Screening crystals of space group R3m for a crystal with a given volume per atom

We search 11 crystals of space group R3m for a volume per atom of 26.60 Å³, within 0.60 Å³, running rev-vdW-DF2 in VASP 6.6.1 for one candidate at a time. Here are the candidates with their known mean atomic masses:

| candidate | mean atomic mass (u) |
|---|---|
| Sc2SnTe4 | 102.7 |
| GeSnPbTe4 | 129.8 |
| RuPbN2 | 84.1 |
| ScInH2F2 | 33.3 |
| Ge4SeS3 | 58.2 |
| In8Se7S | 94.0 |
| Ge2Sb2Te4S | 103.5 |
| GeSb2Te3S | 104.4 |
| NaBiHN | 61.7 |
| InS | 73.4 |
| Mg2PCl | 28.8 |

The choice is guided by earlier results for crystals of space group R3m, where a higher mean atomic mass mostly went along with a larger volume per atom. Candidate one: Ge2Sb2Te4S. Result: 29.06 Å³. The value is above the target. A lower mean atomic mass is therefore sought, and In8Se7S (94.0 u) is calculated next, giving 29.71 Å³. With In8Se7S, the value moved the wrong way despite the guide, which shows that the mean atomic mass does not decide everything. We carry on. As the result exceeds the target, the next candidate should have a lower mean atomic mass. InS, at 73.4 u, is chosen and yields 26.57 Å³. The value is within the tolerance, so the search ends with this crystal after three runs.